In this part we want to find which of 9 crystals that contain aluminium has a maximum zone-centre phonon frequency without LO shift of 846.4 cm⁻¹, within 20.0 cm⁻¹. The maximum zone-centre phonon frequency without LO shift is calculated for one candidate at a time with PET-MAD-S 1.6 in UPET.

To guide the search, the table shows the known mean atomic mass of each candidate.

| candidate | structure | mean atomic mass (u) |
|---|---|---|
| Al4SbAsP2 | Pmm2 | 46 |
| Al3Ga4As4N3 | R3m | 50 |
| AlRu2Mo | Heusler | 81 |
| AlInBiAs | P3m1 | 106 |
| Al2InSb2As | Cm | 81 |
| CaAlInTe2S2 | C2 | 72 |
| AlGa2AsN2 | C222_1 | 45 |
| AlGaIn2Sb4 | P3m1 | 102 |
| LiAlGeO4 | I-4 | 24 |

Our choice was guided by earlier results for crystals that contain aluminium, where those with a higher mean atomic mass mostly have a lower maximum zone-centre phonon frequency without LO shift.

For AlInBiAs, our first candidate, we get a maximum zone-centre phonon frequency without LO shift of 341.5 cm⁻¹. That falls short of the target. Moving to a lower mean atomic mass, we tried AlGa2AsN2 at 45 u, which gives 634.0 cm⁻¹. This is lower than we want, so we went to LiAlGeO4, whose mean atomic mass of 24 u is lower. We get 835.7 cm⁻¹. This crystal fits the target of 846.4 cm⁻¹, and the search ends after three runs.